This section seeks the biaxial strain in the (001) plane for which CsPH2O4 (P2_1) attains a mean nearest-neighbour distance of 1.4490 Å, allowing a deviation of 0.0008 Å. The mean nearest-neighbour distance is calculated with PBEsol using VASP. Runs were possible at -2.4, -1.6, -0.8 and 0 % only, and the discussion below is confined to these settings.

The search begins at 0 %, where the result is 1.4596 Å.

At -0.8 %, the calculation gives 1.4544 Å. This setting was selected because the preceding value was too high and because stretching a crystal usually moves its atoms apart.

A straight line through the last two results reaches the target at about -1.63 %. The nearest available setting is -1.6 %, which gives 1.4488 Å.

As this value is within the tolerance of the target, the search is concluded, having required three runs in total.